The task: find which of 12 crystals of space group Pnnm reaches a density of 8.9 g/cm³, within 0.3 g/cm³, calculating one candidate at a time with PBE in VASP. Known values of mean atomic mass for the candidates:

| candidate | mean atomic mass (u) |
|---|---|
| TiTe2 | 101.0 |
| Ta2N | 125.3 |
| PbO2 | 79.7 |
| AlN | 20.5 |
| Ge | 72.6 |
| AlH3 | 7.5 |
| RuSb2 | 114.9 |
| SiF2 | 22.0 |
| GeSb2 | 105.4 |
| RuP2 | 54.3 |
| Ge2Sb | 89.0 |
| Be2Se | 32.3 |

In earlier results for crystals of space group Pnnm, mean atomic mass and density mostly rise together, a higher mean atomic mass coming with a higher density. The next candidate is chosen accordingly. The first result, for Ta2N, is 15.5 g/cm³. This is above the target. A candidate with a lower mean atomic mass should help, and RuP2 has one, at 54.3 u. Its result is 6.1 g/cm³. The last two results, joined by a straight line, suggest a mean atomic mass of about 75.4 u. Among the rest, Ge (72.6 u) is nearest. It gives 4.3 g/cm³. Against the rule of thumb, Ge moved the result away from the target. The mean atomic mass alone does not decide, and the search continues. With the result below the target, I move to RuSb2, whose mean atomic mass of 114.9 u is higher. The calculation gives 8.8 g/cm³. Being close enough to 8.9 g/cm³, this crystal ends the search.